# Hf (fcc): pressure against volume per atom

For Hf (fcc), the pressure depends on the volume per atom. Using revPBE in VASP 6.6.1, we search for the volume per atom that gives −0.9 GPa, within 2.0 GPa. Consider only 18.971, 20.287, 21.882, 22.131 and 23.975 Å³, since runs at any other setting are not possible here.

A first calculation at 23.975 Å³ gives −4.0 GPa. The current result is too low. It is known that a smaller volume means a higher pressure. The search therefore moves to 21.882 Å³, which gives 4.7 GPa.

Between 21.882 Å³ and 23.975 Å³ the value passes the target, so the next setting is 22.131 Å³. The result is 3.8 GPa. Result. Between 22.131 Å³ and 23.975 Å³ there is no further setting, and the target −0.9 GPa lies between their results. Neither is within the tolerance. The best available choice is 23.975 Å³, which gives −4.0 GPa. Interpolating linearly, the target corresponds to about 23.24 Å³.